## Volume per atom and the pressure of Mg (diamond)

We seek the volume per atom at which Mg (diamond) has a pressure of -0.8 GPa, within 0.1 GPa. The answer comes from LDA calculations in the unnamed plane-wave code. The available settings are 35.978, 37.477, 40.267 and 41.975 Å³. No others can be used.

The search begins at 35.978 Å³, with a result of 0.6 GPa. A value that is too high calls for a change of setting. Since a smaller volume means a higher pressure, the change went toward 37.477 Å³. This gave 0.0 GPa. The last two runs define a straight line. It meets the target near 39.5 Å³. The nearest setting we can use is 40.267 Å³, which gives -0.8 GPa. The value falls within the tolerance. The search took three runs in all.